**Choosing the pressure that gives Ge5SnN8 (R-3m) a target mean nearest-neighbour distance**

The aim is to find the pressure at which the mean nearest-neighbour distance of Ge5SnN8 (R-3m) reaches 1.9266 Å within 0.0010 Å. Each run uses LDA in GPAW 26.7.0. Only the settings 0, 2, 4 and 8 GPa are available for calculation.

A first calculation at 0 GPa gives 1.9323 Å.

The last result was too high. The relevant physical fact is that pressure usually brings the atoms closer together. Accordingly, 4 GPa was chosen next. This run gave 1.9210 Å.

The last two runs, joined by a straight line, point to about 2.0 GPa. The closest available setting, 2 GPa, gives 1.9265 Å.

The deviation from 1.9266 Å is within the tolerance. In total, the search took three runs.